I searched for the share of Ag replaced by Na that gave LiAg3O2 (Ibam) a formation energy of -0.848 eV/atom within 0.030 eV/atom, calculating each setting with PBE in Quantum ESPRESSO 7.5. The set of settings open to calculation was 0, 33.3, 66.7, 83.3 and 100 %, and nothing else.

Starting at 100 %, I got -1.123 eV/atom. The result from the first run, made at an end setting, was too low. Because no setting existed past that end, the search could only continue in one direction, and 83.3 % gave -1.085 eV/atom. Still not far enough, though the direction was right, so I continued to 66.7 %. That gave -1.024 eV/atom. The last two runs, joined by a straight line, pointed to about 19 %. The closest setting I could use was 33.3 %, and it gave -0.845 eV/atom. Since that was close enough to -0.848 eV/atom, no further runs were needed.